Searching among crystals that contain titanium for a chosen formation energy

This search covers 8 crystals that contain titanium. The aim is a formation energy of −3.274 eV/atom, within 0.100 eV/atom, calculated with r2SCAN in VASP, one crystal after another.

We already have the mean atomic mass of each candidate, listed here:

```
candidate   structure  mean atomic mass (u)
TiWC              R3m                 81.24
LaSc2TiO6          R3                 37.27
TiNbCN           Pmm2                 41.70
TiWSi4         P4/nmm                 57.34
TiNbIr6         P-6m2                161.76
Sr2CaTi3O9     P4/mmm                 33.53
KYTi2O6        P4/mmm                 31.97
BaTiGaIr        F-43m                111.78
```

Among crystals that contain titanium, a higher mean atomic mass mostly goes with a higher formation energy, according to earlier results. The search uses this to pick candidates.

1. First candidate: TiWC. Its formation energy comes out at −0.433 eV/atom.
2. Since the value is too high, we try KYTi2O6, which has a lower mean atomic mass (31.97 u). Result: −3.323 eV/atom.

KYTi2O6 meets the target with −3.323 eV/atom. The search ends after two runs.